Search over share of Ge replaced by Si for a target density of Ge2N2O (Cmc2_1)

The task is to find the share of Ge replaced by Si at which Ge2N2O (Cmc2_1) has a density of 3.2 g/cm³, within 0.1 g/cm³. The calculations use MACE-MPA-0 in MACE. The available settings are limited to 0, 25, 50, 75 and 100 %.

A first calculation at 0 % yields 4.4 g/cm³. The first run used an end setting. Its result is too high. So the remaining candidates all lie on one side. The run at 25 % comes next. It yields 4.0 g/cm³. A linear estimate from the last two runs puts the target at about 75 %. The closest setting on offer is 75 %. It gives 3.2 g/cm³. This is within the tolerance. The search ends.

The runs, in the order in which they were made, are as follows.

| share replaced (%) | density (g/cm³) |
|---|---|
| 0 | 4.4 |
| 25 | 4.0 |
| 75 | 3.2 |